## SrLaGa8 (C2/m): finding the biaxial strain in the (001) plane that gives a wanted density

We looked for the biaxial strain in the (001) plane at which the density of SrLaGa8 (C2/m) comes to 6.304 g/cm³, allowing a tolerance of 0.004 g/cm³. Each run used r2SCAN in VASP. Bear in mind that we can only look at 0, +0.5, +1 and +1.5 %, since those are the settings for which runs can be done here.

The search begins at +0.5 %, which gives 6.270 g/cm³. The value so far is too low. Since stretching a crystal usually lowers its density, the next setting to try is 0 %, which gives 6.306 g/cm³. That is close enough to the target of 6.304 g/cm³, and the search ends.